At which share of Ni replaced by Pt does the lattice parameter a of Al6Co2Ni3Cu (Pmm2) reach 2.98 Å, within 0.02 Å? We answer this with calculations using PBEsol in VASP 6.6.1. Settings in between cannot be run. The allowed settings are 0, 33.3, 66.7 and 100 %.

The first setting tried is 100 %. It yields 3.18 Å. The first run was made at an extreme setting. Its result was too high. That leaves only the settings on one side. The next choice is 33.3 %, which gives 2.95 Å. The target lies between the results at 33.3 % and 100 %. So the next run is at 66.7 %, between the two. It gives 2.99 Å. This value is close enough to the target. No further runs are needed.